For LaPd5 (P6/mmm), we look for the share of Pd replaced by Pt at which the formation energy comes to -0.644 eV/atom, allowing 0.010 eV/atom either way. We use PET-OMat-S in UPET 0.3.1 for each calculation. Only the settings 0, 40, 60, 80 and 100 % can be used for the runs, so we have to pick from this list.

We start at 80 % and get -0.741 eV/atom. Since the value is too low and we do not yet know which way to go, we add a run at 100 %, which gives -0.789 eV/atom.

A straight line through the last two runs reaches the target at about 40 %. The nearest setting available is 40 %, and it gives -0.638 eV/atom. This falls within the tolerance, so the search is finished.